This section searches 13 crystals of space group P4/nmm for one with a maximum zone-centre phonon frequency without LO shift of 137.9 cm⁻¹. A deviation of 10.0 cm⁻¹ is allowed. Each candidate is calculated separately with r2SCAN+rVV10 in VASP 6.6.1.

Earlier calculations provide the volume per atom of all candidates. These values are listed below.

| candidate | volume per atom (Å³) |
|---|---|
| SnO | 17.2 |
| HfSiTe | 22.1 |
| HfSiSe | 18.0 |
| HfSiS | 16.4 |
| CuBr | 21.4 |
| PbS | 25.9 |
| SnSe | 27.9 |
| GeO | 13.6 |
| CuSe | 18.9 |
| CdO | 13.3 |
| CuI | 26.2 |
| SnS | 25.3 |
| Pb2SeS | 27.5 |

We use a trend to guide the search. For crystals of space group P4/nmm, earlier results link a larger volume per atom to a lower maximum zone-centre phonon frequency without LO shift in most cases. The first crystal to be calculated is HfSiTe. It gives 330.5 cm⁻¹. Since the value is too high, the search moves to a larger volume per atom. The next candidate is Pb2SeS, with 27.5 Å³. It gives 185.1 cm⁻¹. This is too high. The next choice is SnSe, which has a larger volume per atom of 27.9 Å³. Its result is 142.1 cm⁻¹. The target of 137.9 cm⁻¹ is met within the tolerance. The search over crystals took three runs.